Selection of crystals that contain carbon by band gap

For 11 crystals that contain carbon, the band gap is not yet known. The crystal that reaches 1.19 eV, within 0.10 eV, is located by calculating the candidates successively with HSEsol in VASP 6.6.1. All structures used here were first relaxed with r2SCAN. Each candidate is listed below with its mean atomic mass, a quantity already known:

```
candidate	structure	mean atomic mass (u)
Si3Ge2C	Cmc2_1	40.3
Sc3C2F	P-3m1	29.6
Si2Ge2SnC	P3m1	55.4
Ga5Tl3C6	Pm	73.8
SiC	P6_3mc	20.0
TiNbCN	R3m	41.7
SiC	R3m	20.0
SnCN2	R-3m	39.7
Si7C	C2/m	26.1
Ge5C	P3m1	62.5
ZrSi2C3	P3m1	30.6
```

Earlier results for crystals that contain carbon show that those with a higher mean atomic mass mostly have a smaller band gap. This guides the choice of candidates. The first candidate is SnCN2, for which the band gap comes out as 1.00 eV. The value lies below the target. The search therefore turns to ZrSi2C3, whose mean atomic mass of 30.6 u is lower, and obtains 0.62 eV. The calculation for ZrSi2C3 does not follow the rule of thumb, as the result moves away from the target. Other factors besides the mean atomic mass are evidently involved, and further candidates are considered. Being too low, this result points to a crystal with a lower mean atomic mass. The choice falls on SiC (R3m) (20.0 u), which yields 2.87 eV. A straight line through the last two results places the target at a mean atomic mass of about 27.9 u. Of the remaining candidates, Sc3C2F comes nearest (29.6 u), and it gives 1.16 eV. Its value lies within the tolerance, and this crystal is accordingly the one that was sought. The search required four runs.